Screening crystals that contain indium for a target value of the maximum zone-centre phonon frequency without LO shift

Among 13 crystals that contain indium, one is sought whose maximum zone-centre phonon frequency without LO shift equals 301 cm⁻¹ within 20 cm⁻¹. The candidates are calculated one after the other with PBEsol in VASP.

For each candidate, the bulk modulus has already been calculated. The values are as follows.

| candidate | structure | bulk modulus (GPa) |
|---|---|---|
| Sc2Al3InN6 | P31m | 165 |
| ScInN2 | P-6m2 | 158 |
| InAsO4 | I4_1/a | 158 |
| InAlSb2 | I-42d | 48 |
| AlGaIn3P5 | R3m | 73 |
| Ga2InCu | P4/mmm | 68 |
| YScGaInN4 | P2/m | 174 |
| Ga4InP5 | Cm | 81 |
| InP | wurtzite | 67 |
| GaInBi2 | P3m1 | 38 |
| InPS4 | I-4 | 21 |
| ScInCu2 | Heusler | 111 |
| Ti2InW | P4/mmm | 146 |

Earlier results for crystals that contain indium show that those with a higher bulk modulus mostly have a higher maximum zone-centre phonon frequency without LO shift. This guides the choice of candidates.

The first crystal calculated is ScInN2, with a result of 539 cm⁻¹. The value is too high. Taking Ga4InP5 next, whose bulk modulus is 81 GPa and thus lower, gives 376 cm⁻¹. The last two results suggest, by a linear estimate, a bulk modulus of about 46 GPa. InAlSb2 is closest among those left, at 48 GPa. It yields 311 cm⁻¹. This crystal therefore satisfies the condition, and the search ends after three runs.